The question is which of 10 crystals of space group I-4m2 reaches a maximum zone-centre phonon frequency without LO shift of 940.2 cm⁻¹, within 20.0 cm⁻¹. Each candidate is calculated in turn, with r2SCAN in the unnamed code.

The mean nearest-neighbour distance of every candidate is known from earlier calculations:

\begin{tabular}{lr}
\hline
candidate & mean nearest-neighbour distance (Å) \\
\hline
HfPtRuSi2 & 2.4642 \\
MgZn4S5 & 2.3487 \\
Zr2SiGeO8 & 1.7579 \\
TiGeO4 & 1.8937 \\
LuScV2O8 & 1.7852 \\
ZrPtRuSi2 & 2.4818 \\
Zn3TeS2 & 2.4065 \\
TiPtRuSi2 & 2.4502 \\
ZrHfTi2N4 & 2.1806 \\
HfNiRuSi2 & 2.4309 \\
\hline
\end{tabular}

Guide for the search: in earlier results for crystals of space group I-4m2, the maximum zone-centre phonon frequency without LO shift is mostly lower where the mean nearest-neighbour distance is larger. First candidate: MgZn4S5. Its maximum zone-centre phonon frequency without LO shift comes out at 411.1 cm⁻¹. Too low. So the next candidate has a smaller mean nearest-neighbour distance. This is LuScV2O8, at 1.7852 Å. Result: 940.2 cm⁻¹. It matches 940.2 cm⁻¹ within the tolerance. The search ends with this crystal.